We search for the biaxial strain in the (001) plane that brings the volume per atom of WMoO6 (P4/mmm) to 14.20 Å³ within 0.02 Å³, using PBE in the unnamed plane-wave code. The setup permits calculations at 0, +0.5, +1 and +1.5 % and at no other settings.

We start at 0 % and obtain 13.95 Å³. The current result is too low, and stretching a crystal usually gives it more volume. The search therefore tries +1 % next and obtains 14.21 Å³. This lies within the tolerance around the target of 14.20 Å³, so the search stops after two runs.